Locating a crystal with a given density of states near the Fermi level among crystals of space group I4/mmm

Using VASP with r2SCAN-L, we calculate the density of states near the Fermi level of 9 crystals of space group I4/mmm, one at a time, looking for a value of 0.12 states/eV per atom within 0.01 states/eV per atom. Earlier calculations give the mean nearest-neighbour distance of each candidate, as listed in the table below.

| candidate | mean nearest-neighbour distance (Å) |
|---|---|
| AlHg2 | 3.08 |
| AlAu2 | 2.75 |
| Hf3C2N | 2.29 |
| Zr3C2N | 2.33 |
| Lu2CuO4 | 2.08 |
| TaNbGe | 2.68 |
| Al2Cu | 2.62 |
| CaCu2Sn2 | 2.76 |
| Ti3C2N | 2.14 |

Among crystals of space group I4/mmm, a larger mean nearest-neighbour distance has mostly gone with a higher density of states near the Fermi level in earlier results. This helps us decide which candidate to try.

1. The search begins with TaNbGe, for which the result is 0.55 states/eV per atom.
2. Too high. A smaller mean nearest-neighbour distance should help, so Lu2CuO4 is next, with a mean nearest-neighbour distance of 2.08 Å. It gives 0.10 states/eV per atom.
3. The last two results, joined by a straight line, point to a mean nearest-neighbour distance near 2.11 Å. We therefore try Ti3C2N (2.14 Å), the nearest remaining candidate, and obtain 0.27 states/eV per atom.

Over three runs, no crystal matched. Taking the results and the search rule together, the mean nearest-neighbour distance of the crystal sought ought to lie between 2.08 Å and 2.14 Å. No candidate left untried has a value in that range, so the search ends here. The best result was 0.10 states/eV per atom, for Lu2CuO4.